## Finding the share of Li replaced by Au that gives CsLi3S2 (P-3m1) a chosen effective hole mass

The task is to find the share of Li replaced by Au at which the effective hole mass of CsLi3S2 (P-3m1) reaches 1.6 mₑ, within 0.1 mₑ. We answer this with rev-vdW-DF2 calculations in VASP 6.6.1. The geometries used here come from an earlier relaxation with PBE. The workflow can run calculations only at 0, 33.3, 66.7 and 100 %.

At 66.7 %, the first calculation gives 1.1 mₑ.

Since the result is too low and a single point says nothing about the direction, we add a run at 33.3 %, which gives 1.6 mₑ. This meets the target within the tolerance, and the search is complete after two runs.